The question considered here is the pressure at which CdPbTeSe (Amm2) attains a lattice parameter a of 5.8773 Å, with a tolerance of 0.0100 Å. Calculations with PBEsol, carried out in VASP, are used to answer it. Calculations are available only at 0, 2, 4 and 8 GPa.

At 4 GPa, the starting point, the calculation gives 5.7625 Å. So far the result is too low. It is known that pressure usually shortens the lattice parameters. The search therefore moves to 2 GPa, and the result there is 5.8153 Å. On a linear estimate from the last two points, the target would be met at about -0.3 GPa. A run at 0 GPa, the nearest setting available, gives 5.8745 Å. With this result inside the tolerance, the search is complete after three runs.

The following table gives all runs in the order in which they were made.

| pressure (GPa) | a (Å) |
|---|---|
| 4 | 5.7625 |
| 2 | 5.8153 |
| 0 | 5.8745 |